# Matching a set band gap within a group of crystals that contain germanium

Which of 8 crystals that contain germanium has a band gap of 3.349 eV, within 0.080 eV? The band gap is calculated for one candidate at a time, with LDA in SIESTA. The geometries come from an earlier relaxation with PBE.

The table lists the candidates with their known mean atomic mass.

| candidate | structure | mean atomic mass (u) |
|---|---|---|
| Fe6SiGe | P4/mmm | 54 |
| Pd2Ir2SiGe | P3m1 | 116 |
| SiGeSn2O8 | Pmmm | 39 |
| Si7Ge | P-43m | 34 |
| Zn4SiGe3N8 | P1 | 39 |
| Si2GeN4 | P2_1/m | 26 |
| Ti2SiGe | C2/m | 49 |
| Ni2Pt2Si3Ge | Pm | 83 |

For crystals that contain germanium, earlier results link a higher mean atomic mass with a smaller band gap in most cases. The choice of the next candidate followed this rule.

The search begins with Zn4SiGe3N8, which gives 2.037 eV.

The value is too low. The search moves to a lower mean atomic mass. Si2GeN4, with 26 u, gives 3.405 eV.

This is the crystal that was looked for. No further crystals were checked.